At what thickness of a hydrogen-capped film with (0001) faces would the minimum direct gap of Ge (P6_3/mmc) reach 0.151 eV, within 0.030 eV? Calculations with rSCAN in GPAW 26.7.0 were used to find out. Before these calculations, the crystal structures had been relaxed with PBE. Only a fixed set of settings was available for the simulations: 6.7, 10.1, 13.4 and 16.8 Å.

A first calculation at 6.7 Å yielded 0.657 eV. The first run had used the setting at one end of the range, and its value came out too high. That left only settings on one side, so the next run used 13.4 Å, which gave 0.230 eV.

The change was in the right direction but too small, so 16.8 Å was tried next and gave 0.149 eV. That was close enough to 0.151 eV, and the search ended after three runs.

The following table gathers the runs described so far, from first to last.

| thickness (Å) | minimum direct gap (eV) |
|---|---|
| 6.7 | 0.657 |
| 13.4 | 0.230 |
| 16.8 | 0.149 |